This section locates, by PBEsol calculations in Quantum ESPRESSO, the pressure for which the lattice parameter c of SnPb4Se2S3 (I4/mmm) equals 29.5570 Å within 0.0300 Å. Calculations are available only at 0, 1, 2 and 4 GPa.

The first run, at 0 GPa, gives 29.7264 Å.
It is known that pressure usually shortens the lattice parameters. As the result was too high, the search moved to 2 GPa and obtained 29.4028 Å.
The linear estimate from the last two runs places the target near 1.0 GPa. We run at 1 GPa, the closest available setting, and obtain 29.5593 Å.
The result meets the target of 29.5570 Å within the tolerance, ending the search after three runs.